The mean nearest-neighbour distance of Ag (fcc) should reach 2.676 Å within 0.020 Å. The share of Ag replaced by Co is varied to find the point. Method: MACE-MPA-0, program: MACE. The choice is limited to 0, 25, 50, 75 and 100 %. Runs at other settings are not possible.

The first run is at 100 %. It gives 2.489 Å. Run one was at an extreme setting. The value was below the target. Only one direction is left to search. 50 % was tried next. Result: 2.682 Å. This lies within the tolerance. The search ends.